Finding the right share of Ge replaced by Bi for a chosen lattice parameter c in HfGe2 (Cmcm)

For HfGe2 (Cmcm), the aim is a lattice parameter c of 3.7885 Å, within 0.0060 Å. The question is what share of Ge replaced by Bi gets there, and PBEsol calculations in GPAW answer it. Runs are possible at 0, 5, 12.5 and 25 %, and at no other settings.

A first calculation is made at 12.5 %. It returns 3.8445 Å.

The value is above the target. With a single point the direction is unclear, so the next run is at 5 %, giving 3.7886 Å. That is within the tolerance, so the search ends after two runs.